We want the mean nearest-neighbour distance of TiSi (Pnma) to come to 2.468 Å, within 0.001 Å, by changing the pressure. Calculations with PET-OMat-S in UPET 0.3.1 show when it does. Only the settings 0, 2, 4 and 6 GPa are available for runs.

At 0 GPa, the first result is 2.488 Å. So far the result is too high. We know that pressure usually brings the atoms closer together, so we move to 2 GPa and get 2.477 Å. A linear estimate from the last two runs points to about 3.6 GPa, so we run at 4 GPa, the closest setting, and get 2.468 Å. That is close enough to the target of 2.468 Å, and we are done after three runs.